Finding the right pressure for the minimum direct gap of Sn2SeS3 (P3m1)

For Sn2SeS3 (P3m1), we want a minimum direct gap of 2.366 eV (within 0.009 eV) and ask which pressure gives it. Calculations with PBE0@PBE in GPAW were used to find out. All crystal structures come from an earlier relaxation with PBE+D3(BJ). Only the settings 0, 1, 2 and 4 GPa were possible for the runs.

At 0 GPa, the result is 2.468 eV.

The value from the first run, at the extreme setting, was too high. With only one direction left to go, we moved on to 1 GPa. This run gave 2.410 eV.

A linear estimate based on the last two runs gives about 1.8 GPa. We ran 2 GPa, as close to that as possible, and obtained 2.364 eV.

This meets the target of 2.366 eV within the tolerance, which ends the search.